## Search over the pressure for a target lattice parameter c of Si3GeO8 (Fmm2)

Using r2SCAN in VASP, we searched for the pressure at which the lattice parameter c of Si3GeO8 (Fmm2) came to 12.86 Å, within 0.03 Å. The only settings at which runs could be carried out were 0, 3, 6 and 12 GPa.

The search began at 0 GPa, with a result of 12.99 Å. At this point the value was too high. From physics, pressure usually shortens the lattice parameters. Following this, 3 GPa was run next and gave 12.86 Å. This result was close enough to the target of 12.86 Å, and the search was stopped after two runs.